Finding the shear strain between [001] and [100] at which Fe3NiB2 (Fmm2) reaches a set mean nearest-neighbour distance

Using PET-OMat-S in UPET, I search for the shear strain between [001] and [100] that gives Fe3NiB2 (Fmm2) a mean nearest-neighbour distance of 2.1315 Å, with a tolerance of 0.0005 Å. Only the following settings can be used for a run: 0, +1.12, +2.25 and +3.38 %.

At 0 %, the first calculation yields 2.1426 Å.
Because the first run, at the end of the range, gave a value that was too high, I could only move in one direction. I chose +1.12 % and obtained 2.1391 Å.
A linear estimate from the last two runs puts the target near +3.6 %, so I run at +3.38 %, the closest setting available. It gives 2.1317 Å.
With that, the target is met and no further runs are needed.